Which of 9 crystals of space group C2/m has a band gap of 1.9 eV, within 0.2 eV? To find out, we calculate the band gap for one candidate after another with LAK in VASP. Before these calculations, all structures were relaxed with PBEsol. Below, each candidate is shown with its mean atomic mass, known beforehand.

| candidate | mean atomic mass (u) |
|---|---|
| Hf2Ti3O10 | 44.0 |
| Ta2Nb2VN5 | 66.9 |
| In2O3 | 55.5 |
| Mg3HgF8 | 35.5 |
| FeNi3 | 58.0 |
| Sc4AlN5 | 27.7 |
| AlIn3N4 | 53.4 |
| Zr3Hf2O10 | 52.7 |
| WP2 | 81.9 |

Earlier results for crystals of space group C2/m show that those with a higher mean atomic mass mostly have a smaller band gap, and this guides which candidate to try next.

The first candidate is FeNi3, and its band gap comes out as 0.0 eV. Below target. A candidate with a lower mean atomic mass is taken: Mg3HgF8, mean atomic mass = 35.5 u, giving 4.0 eV. A linear estimate based on the last two results points to a mean atomic mass of about 47.3 u. Among the candidates still open, Hf2Ti3O10 (44.0 u) is nearest, giving 2.0 eV. Since the result agrees with the target value, 1.9 eV, within the tolerance, this is the crystal we wanted.